Which of 11 crystals of space group Cmmm has a formation energy of -0.70 eV/atom, within 0.10 eV/atom? The formation energy is calculated for one candidate at a time, with PBE in CP2K 2026.2. For all candidates, the mean atomic mass is known in advance:

| candidate | mean atomic mass (u) |
|---|---|
| VRuO4 | 36 |
| SiSn3O8 | 43 |
| TaBrN | 92 |
| Ti3SiO8 | 25 |
| Ta8N5 | 117 |
| FeCo | 57 |
| Ba2SrSn3O9 | 57 |
| MoSiO4 | 31 |
| NbWSi2Ge2 | 80 |
| Sr3Ti2SnO9 | 41 |
| Re2MoO9 | 51 |

Since earlier results for crystals of space group Cmmm show that a higher mean atomic mass mostly comes with a higher formation energy, the candidates are chosen with this in mind.

The search opens with Ti3SiO8. Its formation energy is -2.86 eV/atom. The value is below the target, which points to a higher mean atomic mass. Accordingly, TaBrN (mean atomic mass 92 u) is calculated and gives -0.63 eV/atom. This crystal is therefore the one that was sought, and the search ends here.